For GeO2 (rutile), the aim is a strain normal to the plane of -0.5 %, within 0.1 %, by adjusting the biaxial strain in the (001) plane. Each run is calculated with PBEsol in Quantum ESPRESSO. No settings other than -1.5, -0.75, +0.75 and +1.5 % were accessible to the calculations.

A first calculation at -0.75 % gives 0.5 %.

The result is too high, and because a crystal that is stretched in a plane usually gets thinner across it, the search moves to +1.5 %, where the value is -0.9 %.

By a linear estimate from the last two runs, the target lies at about +0.86 %. The nearest setting, +0.75 %, yields -0.5 %.

This is close enough to the target, and three runs suffice.